**Searching among crystals that contain magnesium for a crystal with a chosen Young's modulus**

The aim is to find which of 10 crystals that contain magnesium has a Young's modulus of 72.57 GPa, within 2.00 GPa, calculating one candidate at a time with PET-OMAD-S in UPET. Listed here is volume per atom for the candidates, as found in earlier calculations.

| candidate | structure | volume per atom (Å³) |
|---|---|---|
| Sr2Mg5Pt5 | Amm2 | 19.91 |
| Mg2ZnCd2HgTe6 | P1 | 32.89 |
| MgSnSeS | R3m | 22.07 |
| MgAl3InCdS8 | R3m | 19.80 |
| Mg4ZnSb | R-3m | 23.74 |
| Mg5CdTe3Se2S | Cm | 29.19 |
| MgGeAs2 | I-42d | 24.64 |
| Mg3Ag5 | C222 | 17.29 |
| Li7Mg | P-6m2 | 20.18 |
| MgAu | CsCl type | 17.23 |

For crystals that contain magnesium, earlier results indicate that Young's modulus mostly falls where volume per atom is larger. The search uses this to pick candidates. A first calculation on Li7Mg yields 10.01 GPa. Since the result is too low, MgAu is chosen next for its smaller volume per atom of 17.23 Å³, and it gives 84.76 GPa. Joining the last two results by a straight line gives a volume per atom of about 17.71 Å³. Mg3Ag5, with 17.29 Å³, is nearest among those left and yields 73.63 GPa. Being within the tolerance, this crystal concludes the search.